Finding the biaxial strain in the plane normal to [111] that gives Cu3N (Pm-3m) a chosen shortest interatomic distance

We want the biaxial strain in the plane normal to [111] at which Cu3N (Pm-3m) has a shortest interatomic distance of 1.891 Å, within 0.001 Å. To find it, runs are made with PBEsol in the unnamed code. A run may be requested at 0, +0.5, +1, +1.5, +2 and +2.5 %, but not at any other setting.

The search starts at 0 %. The result there is 1.882 Å. The value so far is too low. Since stretching a crystal usually moves its atoms apart, the next setting to try is +0.5 %, which gives 1.884 Å. That was a move in the right direction, though not a large enough one. Going further, to +1 %, gives 1.886 Å. The last step went the right way but not far enough, so the next run is at +2 %, further on. It gives 1.889 Å. A linear estimate from the last two runs puts the target at roughly +2.67 %. We therefore run at +2.5 %, the closest available setting, and obtain 1.891 Å. This is within the tolerance of the target, and the search is complete.

For reference, the runs are gathered below in the sequence in which they were performed.

| strain (%) | shortest distance (Å) |
|---|---|
| 0 | 1.882 |
| 0.5 | 1.884 |
| 1 | 1.886 |
| 2 | 1.889 |
| 2.5 | 1.891 |